At what strain along a shortest lattice vector under uniaxial stress does the ionisation energy of SnO (single layer) come to 6.054 eV, within 0.004 eV? To find out, we ran HSEsol calculations in VASP at several settings. The geometries were taken from an earlier relaxation with PBE. Runs are only possible at the following settings: 0, +1.2, +2.4 and +4.8 %.

Starting from 0 %, the result is 6.080 eV.
Since the extreme setting we began with gave a value that was too high, the search could only proceed in one direction. Running +2.4 % next gave 6.052 eV.
With that, the result sits within the tolerance of the target, and the search closes after two runs.
An interpolation between the runs places the exact value of 6.054 eV at about +2.23 %.